**Identifying a crystal of suitable volume per atom among crystals that contain phosphorus**

To find a volume per atom of 28.8 Å³ within 0.5 Å³ among 11 crystals that contain phosphorus, the candidates are calculated one by one with PBE in GPAW.

The candidates and their known mean atomic mass are listed in the table below.

```json
[
  {"candidate": "Ga3AsP2 (Imm2)", "mean atomic mass (u)": 57.67},
  {"candidate": "AlIn3SbAs2P (Amm2)", "mean atomic mass (u)": 84.25},
  {"candidate": "Al2GaPN2 (Cm)", "mean atomic mass (u)": 30.45},
  {"candidate": "Ga4SbP3 (P-43m)", "mean atomic mass (u)": 61.70},
  {"candidate": "Zn2Ge2As3P (C2)", "mean atomic mass (u)": 66.47},
  {"candidate": "Ga2AsP (Pmn2_1)", "mean atomic mass (u)": 61.34},
  {"candidate": "AlP (R-3m)", "mean atomic mass (u)": 28.98},
  {"candidate": "GaAlP2 (Pmm2)", "mean atomic mass (u)": 39.66},
  {"candidate": "Al4AsP3 (Pm-3m)", "mean atomic mass (u)": 34.47},
  {"candidate": "Mg4PCl5 (P-62m)", "mean atomic mass (u)": 30.54},
  {"candidate": "In4As3P (Amm2)", "mean atomic mass (u)": 89.38}
]
```

The choice of candidates is guided by earlier results for crystals that contain phosphorus, in which a higher mean atomic mass mostly coincides with a larger volume per atom.

1. The search starts with AlP, whose volume per atom comes out as 21.5 Å³.
2. To raise the value, the next candidate is Zn2Ge2As3P, with a higher mean atomic mass of 66.47 u. Its result is 22.7 Å³.
3. Too low a value calls for a higher mean atomic mass, so In4As3P (89.38 u) follows. It gives 28.6 Å³.

This crystal fulfils the condition, which concludes the search.